Using MACE 0.3.16 at the MACE-MPA-0 level, I search for the strain along [0001] under uniaxial stress that brings the volume per atom of GaInCu2O4 (P-3m1) to 12.871 Å³, with a tolerance of 0.009 Å³. The settings available to me were -2, -1, 0, +1 and +2 %, and I have no results in between.

I begin at 0 %, where I find 12.946 Å³.

At this point my result was too high. It is known that stretching a crystal usually gives it more volume, so the next setting I chose was −2 %, and it yielded 12.866 Å³.

This is close enough to 12.871 Å³ to meet the tolerance, and I stopped there.